### How to screen crystals of space group P6_3mc for a target transverse speed of sound

Here we look for a crystal with a transverse speed of sound of 4.99 km/s, within 0.10 km/s, among 12 crystals of space group P6_3mc. One candidate at a time is calculated with PBEsol using VASP. The table below collects the mean nearest-neighbour distance for all candidates, known from earlier calculations.

```
candidate  mean nearest-neighbour distance (Å)
Na2LiSb                                   2.92
TiSi2C3                                   1.91
CaGe2                                     2.68
CdS                                       2.53
Hg2SeS                                    2.58
MoSiC2                                    1.93
ZnBeS2                                    2.16
MoN                                       2.13
NaSnSb                                    3.01
CaAlPO                                    2.05
HfSiC2                                    1.94
MgS                                       2.44
```

What do earlier results for crystals of space group P6_3mc tell us? Mostly, a larger mean nearest-neighbour distance goes together with a lower transverse speed of sound, and we will let this guide the choice.

We begin with MgS. Its calculated transverse speed of sound is 2.95 km/s.

Because the result is too low, we choose MoSiC2, whose mean nearest-neighbour distance of 1.93 Å is smaller. Its result is 4.38 km/s.

This is too low, so a crystal with a smaller mean nearest-neighbour distance is taken next: TiSi2C3, with 1.91 Å. It gives 4.96 km/s.

Here we have found the crystal we wanted, after three runs.